At which strain along [010] under uniaxial stress does the band gap of Al3InN4 (Cm) come to 2.753 eV, within 0.007 eV? This question is answered here with r2SCAN calculations in VASP. Only the settings -1.5, -0.75, 0, +0.75 and +1.5 % were available for the runs.

I started with a run at +1.5 %, which gives 2.833 eV. Run one used an end setting and came out too high. That leaves settings on one side only. Next is +0.75 %, which gives 2.804 eV.

According to a straight line through the last two points, the target lies at about −0.57 %. The nearest setting that can be used is −0.75 %, which gives 2.736 eV. Since the results at −0.75 % and +0.75 % lie on either side of the target, the next step is 0 %, which lies between them and gives 2.772 eV. Neither −0.75 % nor 0 % meets the tolerance, although the target of 2.753 eV lies between their results and the two settings are neighbours. The closest result is 2.736 eV, from −0.75 %. Drawing a straight line between both results gives about −0.40 % for the target.

To give a complete picture, the runs are set out below in the same order in which they were made.

```
strain (%)  band gap (eV)
1.5                 2.833
0.75                2.804
−0.75               2.736
0                   2.772
```